**Finding the pressure that gives ZnO (wurtzite) the Poisson's ratio we want**

The question here is at which pressure the Poisson's ratio of ZnO (wurtzite) reaches 0.38, within 0.01. We'll answer it with PET-OMAD-S calculations in UPET 0.3.1. The runs are limited to 0, 4, 8 and 12 GPa, with nothing in between.

We start at 8 GPa and get 0.42. We're over the target. To see which way things go, we try 12 GPa, and that gives 0.43. Wrong direction, so we go the other way, to 4 GPa, and get 0.40. The linear estimate from the last two runs puts the target at about −1.3 GPa. At 0 GPa, the nearest option, we get 0.38. So we're within the tolerance, and that ends the search.

Putting all of those runs in one place, in order, gives the following table.

```
pressure (GPa)  Poisson's ratio
8                          0.42
12                         0.43
4                          0.40
0                          0.38
```